## Minimum optical phonon frequency of ZrSe2 (CdI2 type) as a function of pressure

LDA calculations with GPAW locate the pressure giving ZrSe2 (CdI2 type) a minimum optical phonon frequency of 125.40 cm⁻¹ (tolerance 0.60 cm⁻¹). The accessible settings are restricted to 0, 0.5, 1 and 2 GPa.

The run at 0 GPa returns 119.06 cm⁻¹.

The first run, at an extreme setting, gave a value too low, so only settings on one side remain. 0.5 GPa is next and gives 122.61 cm⁻¹.

Linear estimation puts the target at about 0.89 GPa. The nearest setting available is 1 GPa, giving 125.58 cm⁻¹.

This meets the target of 125.40 cm⁻¹ within tolerance, ending the search after three runs.